Aim: to find the share of Se replaced by S at which the formation energy of Tl3AsSe3 (R3m) reaches -0.385 eV/atom, within 0.001 eV/atom. Method: r2SCAN calculations in VASP 6.6.1. Only the settings 0, 33.3, 66.7 and 100 % are available for the calculations.

Run 1, at 100 %, gives -0.404 eV/atom.

Since the result at the extreme setting was already too low, the search continues on the one remaining side with 33.3 %, which gives -0.389 eV/atom.

Drawing a straight line through the two latest results puts the target near 16 %, so the next run is at 0 %. It gives -0.385 eV/atom.

This meets the target of -0.385 eV/atom within the tolerance, and the search stops here.